## A search over pressure for a target lattice parameter c of SnO2 (rutile)

The question here is which pressure gives SnO2 (rutile) a lattice parameter c of 3.2078 Å, within 0.0009 Å. We calculate the lattice parameter c with PET-OMAD-S, using UPET. Our runs are limited to the settings 0, 1.5, 3 and 6 GPa.

We begin with a run at 0 GPa, which gives 3.2121 Å.

The current value is too high, and pressure usually shortens the lattice parameters. The next setting is therefore 1.5 GPa. It returns 3.2077 Å.

This meets the target of 3.2078 Å within the tolerance, and the search finishes after two runs.